For Si3Sn (Fmm2), the share of Sn replaced by Ge giving a bulk modulus of 72 GPa within 1 GPa is searched for, using r2SCAN as implemented in the unnamed plane-wave code. The settings considered here are restricted to 0, 33.3, 66.7 and 100 %.

At 33.3 %, a value of 75 GPa is obtained. This value is too high, and a single run does not show in which direction to proceed, so a second run is made at 0 %. It gives 72 GPa. With this value, the target of 72 GPa is met within the tolerance, so the search was ended after two runs.